Strain along [110] under uniaxial stress as a means of setting the volume per atom of ZnSe (zinc blende)

This section determines the strain along [110] under uniaxial stress at which ZnSe (zinc blende) attains a volume per atom of 22.653 Å³, within 0.020 Å³, using PBEsol calculations carried out in VASP. Calculations are available at 0, +1.5, +3 and +4.5 % and at no other settings.

Starting at 0 % gives a value of 22.403 Å³.

The value so far is too low. Since stretching a crystal usually gives it more volume, the next setting is +1.5 %, which gives 22.535 Å³.

Drawing a straight line through the two latest points, one expects the target at roughly +2.8 %. At +3 %, the nearest setting available, the calculation gives 22.659 Å³.

The target of 22.653 Å³ is thereby met within the tolerance, after three runs in all.